Picking a crystal by its minimum direct gap from crystals that contain sulfur

The task: among 12 crystals that contain sulfur, find one with a minimum direct gap of 3.5 eV, within 0.1 eV. Each candidate takes an HSE06@PBE calculation in GPAW, run one after another. Before these calculations, the structures had been relaxed with a different method, PBEsol.

We already have the mean atomic mass for all of them, as listed below.

| candidate | structure | mean atomic mass (u) |
|---|---|---|
| Sn2SeS | Pmn2_1 | 87.11 |
| Mg3CdHgSe4S | Pm | 73.39 |
| Mg2Pb3SeS4 | Imm2 | 87.74 |
| Sn6SeS5 | P-3m1 | 79.29 |
| CsCSN | Pbcm | 47.75 |
| CdPbS2 | R-3m | 95.93 |
| ZnS | P4_2/mnm | 48.72 |
| LiZnInS2 | I-4m2 | 50.25 |
| ZnCd3S4 | Cm | 66.36 |
| ZrS2 | P2_1/c | 51.78 |
| BeHgS2 | R3m | 68.43 |
| Lu2AlGaS5O | Cm | 62.29 |

Earlier results show a rule for crystals that contain sulfur: if the mean atomic mass is higher, the minimum direct gap is mostly smaller. The choice follows this rule.

First comes Mg2Pb3SeS4: 1.6 eV. That is too low, so the next crystal should have a lower mean atomic mass: ZnCd3S4, with 66.36 u. It gives 2.3 eV. This lies below the target. A crystal with a lower mean atomic mass comes next, namely LiZnInS2 (50.25 u), and the result is 2.1 eV. The rule of thumb fails for LiZnInS2: its result moved away from the target. The mean atomic mass is not the whole story, so we go on. Since the value is too low, the next candidate has a lower mean atomic mass: CsCSN with 47.75 u, giving 5.2 eV. That is too high, so the next crystal should have a higher mean atomic mass: ZnS, with 48.72 u. It gives 3.5 eV. This crystal meets the target within the tolerance, and the search ends after five runs.